Among 11 crystals that contain aluminium, a crystal with an effective electron mass of 0.166 mₑ, within 0.020 mₑ, was sought. Candidates were calculated one after another with r2SCAN in GPAW 26.7.0.

Earlier calculations had already given the minimum direct gap of every candidate. These values were as follows.

```
candidate   structure  minimum direct gap (eV)
AlIn4As4P          Cm                      0.6
LaNb2AlO8          Cm                      3.6
Ba3AlPO7       P6_3mc                      3.8
Al5InN6            Cm                      3.2
GaAl3As4           Cm                      1.5
LaY5Al2O12         Cm                      5.2
LaLuAl2O6       P-3m1                      4.4
MgAl2O4        spinel                      6.2
AlBN2           P-4m2                      3.6
AlGa2P2N        I-4m2                      1.1
MnAl2O4        spinel                      3.1
```

In earlier results for crystals that contain aluminium, those with a larger minimum direct gap had mostly shown a larger effective electron mass. The candidates were selected on this basis. The first candidate, LaY5Al2O12, gave an effective electron mass of 0.596 mₑ. The result exceeded the target, and Al5InN6, whose minimum direct gap was 3.2 eV, was chosen for its smaller minimum direct gap. It gave 0.302 mₑ. The value lay above the target. GaAl3As4, with a smaller minimum direct gap of 1.5 eV, was calculated next and gave 0.173 mₑ. GaAl3As4 gave 0.173 mₑ, which met the target of 0.166 mₑ, and the search ended after three runs.